The aim is the biaxial strain in the (0001) plane that brings the minimum direct gap of Al2GaInO6 (P-3m1) to 2.53 eV, within 0.01 eV. Calculations with PBE in Quantum ESPRESSO 7.5 answer this. The accessible settings are limited to -0.8, 0, +0.8 and +1.6 %.

Starting at -0.8 %, the result is 2.73 eV. With the first run at an end of the range and its value too high, the remaining candidates all lie on one side. 0 % comes next and yields 2.63 eV. A linear estimate from the last two runs puts the target at about +0.80 %. The nearest setting available is +0.8 %, which gives 2.53 eV. The target of 2.53 eV is thus met within tolerance, after three runs.